### CuAgS (Cmcm): band gap against biaxial strain in the (001) plane

We look for the biaxial strain in the (001) plane that brings the band gap of CuAgS (Cmcm) to 0.391 eV. A deviation of 0.008 eV is allowed. The method is r2SCAN, in VASP. The choice of setting is limited to -3, -2, -1 and 0 %.

We begin at -3 % and get 0.284 eV. The first run sat at an end of the range. Its value was too low. So only the settings on one side are left. We try -2 % next and get 0.348 eV.

From the last two runs, a straight line puts the target at about -1.3 %. The nearest setting is -1 %. There we get 0.390 eV. The result is close enough to 0.391 eV. The search ends after three runs.